Target: a density of 7.094 g/cm³ for Zr3HfO8 (P-4m2), within 0.010 g/cm³, reached by adjusting the biaxial strain in the (001) plane. Each run is a PET-OMAD-S calculation in UPET. Calculations are possible at -0.8, 0, +0.8 and +1.6 % and at no other setting.

The first run is made at -0.8 %. Result: 7.369 g/cm³. So far the result is too high. It is known that stretching a crystal usually lowers its density. The next setting was therefore +0.8 %, which gave 7.187 g/cm³. A linear estimate from the last two runs puts the target near +1.62 %. The closest setting available is +1.6 %, which gives 7.097 g/cm³. The target is reached within the tolerance, and the search is stopped.

All runs described above are listed below in the order in which they were made.

\begin{tabular}{lr}
\hline
strain (\%) & density (g/cm³) \\
\hline
-0.8 & 7.369 \\
0.8 & 7.187 \\
1.6 & 7.097 \\
\hline
\end{tabular}